Finding the shear strain between [110] and [001] at which Ti4PdPt3Sn4 (P-43m) attains a chosen minimum direct gap

This section concerns the shear strain between [110] and [001] needed for the minimum direct gap of Ti4PdPt3Sn4 (P-43m) to reach 0.685 eV, within a tolerance of 0.010 eV. I ran PBEsol calculations in VASP at successive settings. Calculations can be carried out only at the following settings: 0, +2.25, +4.5 and +6.75 %.

I started the search at 0 %, which gave 0.755 eV. Starting from an extreme setting gave a value that was too high. With every remaining setting on one side, +4.5 % was tried next, and the result was 0.600 eV. From a linear estimate through the last two points, the target should lie at roughly +2.0 %. I chose +2.25 % as the nearest available setting, which gave 0.680 eV. With this value inside the tolerance, I stopped the search after three runs in total.